Problem: for InP (zinc blende), which shear strain between [001] and [110] brings the mean nearest-neighbour distance to 2.5587 Å within 0.0020 Å? Each trial is an optB86b-vdW calculation in VASP. We may compute the crystal at 0, +2.25, +4.5 and +6.75 % and at no other setting.

Start at +2.25 %: the result is 2.5551 Å. The value is below the target, but one point gives no direction. A second run at +6.75 % gives 2.5400 Å.

That went the wrong way, so the next setting is 0 %, across from the earlier runs. It yields 2.5638 Å. Result: no setting found. The neighbours 0 % and +2.25 % bracket 2.5587 Å, both outside the tolerance, and +2.25 % comes closer, at 2.5551 Å. Interpolating linearly, 2.5587 Å would be reached at about +1.3 %.